To find the biaxial strain in the (0001) plane at which the density of Pt3Se5S (P3m1) comes to 9.556 g/cm³ within 0.009 g/cm³, we ran PBE+D3(BJ) calculations in VASP. Only the settings 0, +1, +2 and +3 % were available for the runs.

The search began at +1 %. The result was 9.611 g/cm³. Because stretching a crystal usually lowers its density and the last result was too high, the next setting followed directly: +3 %. Its run gave 9.487 g/cm³. A straight line through the last two runs reached the target at about +1.9 %. The nearest available setting was +2 %, which gave 9.551 g/cm³. This was close enough to 9.556 g/cm³, which ended the search after three runs.